Task: find the biaxial strain in the (001) plane at which the strain normal to the plane of FeNi3 (Cu3Au type) reaches 1.02 %, within 0.20 %. Calculations with PBEsol in VASP answer this. Runs are possible only at -2, -1, +1 and +2 %.

At −2 %, the first result is 2.22 %. Because a crystal that is stretched in a plane usually gets thinner across it, a value that is too high calls for a move toward −1 %. There the result is 1.12 %. Here the search ends, since the result is within the tolerance.